### Selecting among crystals that contain indium by their densities of states near the Fermi level

Using Quantum ESPRESSO at the PBE level, I search 9 crystals that contain indium for a density of states near the Fermi level of 0.40 states/eV per atom, with a tolerance of 0.01 states/eV per atom, calculating one candidate at a time. For each candidate, earlier calculations provide the mean nearest-neighbour distance, which I list below.

```
candidate           mean nearest-neighbour distance (Å)
GaInBi2 (P4/mmm)                                  3.293
Mg3In (Cu3Au type)                                3.183
InAgSe2 (P4/mmm)                                  2.812
Hf2InC (P6_3/mmc)                                 2.495
Ga2InAsN2 (I-4m2)                                 2.149
Ba2InBi (Amm2)                                    3.429
ZrInAuPd (P4mm)                                   2.901
LaInAu (P-62m)                                    3.036
GaInAs2 (P4/mmm)                                  2.819
```

For crystals that contain indium, earlier results indicate that the density of states near the Fermi level is mostly higher where the mean nearest-neighbour distance is larger. This guides my choice.

I start with Ba2InBi, whose density of states near the Fermi level comes out as 0.64 states/eV per atom. With the result above the target, I move to GaInAs2, whose mean nearest-neighbour distance of 2.819 Å is smaller. The calculation gives 0.40 states/eV per atom. This crystal is the one sought, as its value is close enough to 0.40 states/eV per atom to meet the tolerance.